### A screen of crystals that contain tantalum by band gap

Which of 11 crystals that contain tantalum has a band gap of 0.4 eV, within 0.1 eV? The band gap is calculated for one candidate at a time. The calculations use PBE+U in GPAW. The geometries were not relaxed in this step. They had been relaxed with PBEsol before. The mean atomic mass is already available for all candidates. The table gives it.

| candidate | mean atomic mass (u) |
|---|---|
| Li2TaSbO6 (R-3) | 41.3 |
| Ta2FeRuPb4O12 (I4/mmm) | 77.0 |
| TaCuO3 (R-3c) | 58.5 |
| TaFePb2O6 (P4/mmm) | 74.7 |
| Ti2TaVO8 (Cmm2) | 38.0 |
| TaWO4 (P-42_1m) | 71.5 |
| Ba2TaFeO6 (P4/mmm) | 60.7 |
| CaTa2O6 (P4_2/mnm) | 55.3 |
| TaVSe5 (I4mm) | 89.5 |
| Li4TaCo3O8 (R-3m) | 32.1 |
| Ta2NbVO8 (Pmmm) | 52.8 |

Among crystals that contain tantalum, a higher mean atomic mass mostly goes with a smaller band gap. Earlier results show this. We use it to pick the next candidate.

Start with CaTa2O6. The calculation gives 2.7 eV. Too high. The next candidate needs a higher mean atomic mass. That is Ta2FeRuPb4O12, at 77.0 u. Its result is 0.0 eV. The last two results define a straight line. That line meets the target at a mean atomic mass near 73.8 u. So TaFePb2O6 is next, at 74.7 u. It yields 0.5 eV. This crystal meets the target of 0.4 eV. The search is complete.